For TaMnFe (Amm2), I need the strain along [100] under uniaxial stress that brings the density to 13.10 g/cm³, within 0.01 g/cm³. The runs use PBEsol in VASP. The available settings are -3, -2, -1 and 0 %, and nothing in between.

I begin with −1 % and get 13.00 g/cm³. So far the result is too low. I know that stretching a crystal usually lowers its density. That points to −2 %, and there I got 13.05 g/cm³. Drawing a straight line through the last two results, I expect the target at about −3.0 %. At −3 %, the nearest setting, the result is 13.10 g/cm³. That is within the tolerance, so I stop here.

The table lists every run so far, in the order of execution.

| strain (%) | density (g/cm³) |
|---|---|
| −1 | 13.00 |
| −2 | 13.05 |
| −3 | 13.10 |